**Search over biaxial strain in the (001) plane for a prescribed isotopically pure lattice thermal conductivity at 300 K in CaF2 (fluorite)**

The aim is to find the biaxial strain in the (001) plane at which the isotopically pure lattice thermal conductivity at 300 K of CaF2 (fluorite) equals 12.7 W/(m K) to within 0.2 W/(m K). Calculations were performed with PET-MAD-S 1.6 in UPET. The computed settings are restricted to -3, -2, -1 and 0 %.

The initial calculation at 0 % yields 8.8 W/(m K). An end setting was used first and its value is too low. Only one side is left to search, and -1 % comes next, with 9.9 W/(m K). From a straight line through the previous two runs, the target is expected at about -3.5 %. The next run was therefore made at -3 % and gives 12.6 W/(m K). This value lies within the tolerance of the target, and the search stops here.

The runs are collected below in the order in which they were made.

| strain (%) | lattice thermal conductivity at 300 K, single isotopes (W/(m K)) |
|---|---|
| 0 | 8.8 |
| -1 | 9.9 |
| -3 | 12.6 |